Here we search for the pressure that brings the lattice parameter c of Ti2SiPbO8 (P3m1) to 9.5232 Å within 0.0050 Å, using LDA in CP2K. Only 0, 1, 2, 3 and 4 GPa can be chosen as settings for a run.

The starting run at 2 GPa comes out at 9.4953 Å.

The value so far is too low. Since pressure usually shortens the lattice parameters, the next run uses 0 GPa, which gives 9.5523 Å.

Fitting a straight line through the last two results gives about 1.0 GPa. The next run is at 1 GPa, as close as we can get, and it gives 9.5230 Å.

With this, we are within the tolerance of the target, and no further runs are needed.